## Which of the crystals that contain ruthenium has the formation energy we want?

The task is to find, among 10 crystals that contain ruthenium, a crystal whose formation energy is -0.722 eV/atom within 0.030 eV/atom. I run r2SCAN in the unnamed plane-wave code for one candidate after another. For each candidate I already have the mean atomic mass, shown in the table below.

| candidate | structure | mean atomic mass (u) |
|---|---|---|
| TaRu3 | Cu3Au type | 121.0 |
| NiRuSi4 | P4/mmm | 45.4 |
| TaNbRu3W | P4mm | 126.8 |
| NbCuRhRu | P4mm | 90.1 |
| Al6Co2RhRu3 | Cmmm | 57.2 |
| RuSi | P2_13 | 64.6 |
| Ba2ZrRuO6 | Fm-3m | 56.3 |
| Ru3Ge | P6_3/mmc | 94.0 |
| NbRu2 | I4/mmm | 98.3 |
| V2CoRuGe2 | Pmn2_1 | 67.9 |

For crystals that contain ruthenium, a higher mean atomic mass has mostly gone with a higher formation energy in earlier results, and this guides my choice.

For Ru3Ge, the first candidate, I get a formation energy of 0.141 eV/atom.

Too high. The next candidate should have a lower mean atomic mass, so I pick RuSi (64.6 u), which gives -0.662 eV/atom.

From a linear estimate through the last two results, I expect the target near a mean atomic mass of 62.4 u. The closest remaining candidate is Al6Co2RhRu3, at 57.2 u. It yields -0.735 eV/atom.

With this result I have found the crystal I was looking for.